Target: a mean nearest-neighbour distance of 1.8402 Å ± 0.0020 Å for Ge3N4 (P31c). The setting varied is biaxial strain in the (0001) plane, and each run is a PET-MAD-S 1.6 calculation in UPET. The available settings are limited to 0, +1.5, +3 and +4.5 %.

A first calculation at 0 % returns 1.8315 Å. The value so far is too low. Since stretching a crystal usually moves its atoms apart, the next run used +1.5 %, which gave 1.8412 Å. This is within the tolerance of the target, so the search ends here.